Searching crystals of space group P4_2/mnm for a target density

Which of these 9 crystals of space group P4_2/mnm has a density of 6.99 g/cm³, within 0.20 g/cm³? I calculate the density one candidate at a time, with r2SCAN in VASP 6.6.1.

The mean atomic mass of each candidate is already known:

| candidate | mean atomic mass (u) |
|---|---|
| V2MoS6 | 43.35 |
| In3Fe | 100.08 |
| Zn2C | 47.59 |
| GeO2 | 34.88 |
| Tl3Fe | 167.25 |
| Ga3Fe | 66.25 |
| Be | 9.01 |
| Nb2WO6 | 51.74 |
| MgSe | 51.64 |

Among crystals of space group P4_2/mnm, a higher mean atomic mass has mostly gone with a higher density in earlier results. This guides my choice.

I start with Tl3Fe. Its density comes out at 11.10 g/cm³. Too high. Moving to a lower mean atomic mass, the next choice is Ga3Fe (66.25 u), which yields 7.09 g/cm³. That is the crystal sought. I needed two runs to find it.